Question: which of 13 films that contain chlorine reaches an electron affinity of 1.510 eV, within 0.100 eV? Candidates are taken one by one and calculated with PBEsol in Quantum ESPRESSO.

For each candidate, the mean nearest-neighbour distance is already available from earlier work. The table lists them.

| candidate | crystal structure | film | mean nearest-neighbour distance (Å) |
|---|---|---|---|
| CuCl(110) | zinc blende | 9.4 Å | 2.2452 |
| MnZnCl2F2(100) | Cmmm | 6.8 Å | 2.1208 |
| CaCl2(111) | fluorite | 7.6 Å | 2.8544 |
| Na2MnCl4(010) | Pbam | 17.6 Å | 2.5551 |
| BaCSNCl(010) | P2_1/m | 4.6 Å | 1.9389 |
| Ba2TlPCl2(11-20) | P-6m2 | 8.9 Å | 2.9946 |
| CsCl(110) | CsCl type | 23.0 Å | 3.4922 |
| RbKCl2(11-20) | R-3m | 6.8 Å | 3.1091 |
| Ba2Ca3Cl10(001) | – | 10 Å, Ba at the surface | 2.7315 |
| Ca3Mg2Cl10(001) | – | 10 Å, Mg at the surface | 2.4825 |
| LaCl3(0001) | P6_3/m | 8.6 Å | 2.7815 |
| NaCl(001) | rock salt | 11.2 Å | 2.7821 |
| BaCl2(001) | Pnma | 18.7 Å | 3.0506 |

The choice is guided by a trend seen earlier for films that contain chlorine. Those with a larger mean nearest-neighbour distance mostly show a smaller electron affinity. For Ba2TlPCl2(11-20), the first candidate, the result is 2.387 eV. Since the value lies above the target, we take RbKCl2(11-20), whose mean nearest-neighbour distance is larger at 3.1091 Å. Its result is 1.458 eV. Since this lies within the tolerance, the search ends with this crystal.